Sought is the biaxial strain in the (0001) plane at which Ni2Ge (P6_3/mmc) has a strain normal to the plane of -1.296 % (within 0.100 %). Calculations with PBE in VASP are used for this. Runs may be carried out at -2, -1, +1 and +2 %, and at no other settings.

At -2 %, a value of 1.619 % is found in the first run. It is known that a crystal that is stretched in a plane usually gets thinner across it. With the current value too high, the search was therefore moved to -1 %, which gave 0.748 %. The last two runs are joined by a straight line, which meets the target at about +1.3 %. The nearest setting, +1 %, gives -0.658 %. From a straight line through the last two results, the target is expected near +1.9 %. The run is made at +2 % and gives -1.248 %. The result lies close enough to the target, and no further runs are needed. In total, four runs were made.